Looking through crystals of space group R3m that contain selenium for a given maximum zone-centre phonon frequency without LO shift

I want to find which of 10 crystals of space group R3m that contain selenium has a maximum zone-centre phonon frequency without LO shift of 170.60 cm⁻¹, within 10.00 cm⁻¹. I calculate the maximum zone-centre phonon frequency without LO shift one candidate at a time with PBE in VASP 6.6.1.

I list the volume per atom of each candidate here, as known from earlier calculations.

```
candidate    volume per atom (Å³)
Cd4SeS3                    26.987
NaPSeS                     20.453
SnPbSeS                    27.574
LiBSe2                     18.518
SrMgTeSe                   28.851
HgCdSe2                    30.327
AlAgSeS                    24.138
Zn2Cd2Te3Se                31.190
Zn4CdSe4S                  24.047
Mg4Se3S                    25.891
```

Among crystals of space group R3m that contain selenium, a larger volume per atom has mostly gone with a lower maximum zone-centre phonon frequency without LO shift in earlier results, so I let that guide which candidate to try. For AlAgSeS, the first candidate, I get 510.33 cm⁻¹. To bring the value down I go to a larger volume per atom: HgCdSe2 at 30.327 Å³ gives 169.12 cm⁻¹. I stopped here, since this crystal fits the target of 170.60 cm⁻¹.